**Finding the biaxial strain in the (001) plane that gives FePd3 (Cu3Au type) a chosen density**

At which biaxial strain in the (001) plane does the density of FePd3 (Cu3Au type) come to 10.42 g/cm³? The tolerance is 0.02 g/cm³. To answer this, I ran PBE calculations in VASP 6.6.1. The calculations can only be done at -2.4, -1.2, 0, +1.2 and +2.4 %.

The first calculation is at 0 %. The result is 10.60 g/cm³. So far the result is too high. Since stretching a crystal usually lowers its density, the next setting should be +2.4 %. The run with +2.4 % gives 10.43 g/cm³. The target of 10.42 g/cm³ is met within the tolerance. The search took two runs.